We wanted to find the pressure at which the volume per atom of MnPtSn (half-Heusler) came to 18.654 Å³, within 0.070 Å³, and answered this with PBEsol calculations in VASP. Only 0, 3, 6 and 12 GPa were open to calculation, so the answer had to be chosen from among these values.

The first run, at 0 GPa, gave 19.087 Å³. At this stage the value was too high. It is known that pressure lowers the volume per atom. The search therefore continued with 6 GPa, and the result was 18.242 Å³. Treating the last two results as lying on a straight line gave an estimate of about 3.1 GPa, so the next run was made at 3 GPa, yielding 18.630 Å³. This fell within the tolerance, so the search was complete after three runs.

For reference, the runs were tabulated as follows, in the sequence in which they were performed.

```
pressure (GPa)  volume per atom (Å³)
0                             19.087
6                             18.242
3                             18.630
```